Locating a target volume per atom for Ga2TeSe2 (I4_1md) by varying the share of Se replaced by S

We seek the share of Se replaced by S at which Ga2TeSe2 (I4_1md) attains a volume per atom of 28.052 Å³, within 0.200 Å³, using PET-MAD-S 1.6 calculations in UPET 0.3.1. Calculations are, however, available only at 0, 25, 50, 75 and 100 %, so the answer must be drawn from these settings alone.

The calculation at 0 % returns 28.982 Å³. At the extreme setting tried first, the value came out too high. This leaves only the settings on one side of it, and of these 25 % is the next to be tried, yielding 28.169 Å³. As this is within the tolerance of the target, the search is complete, having required two runs in all.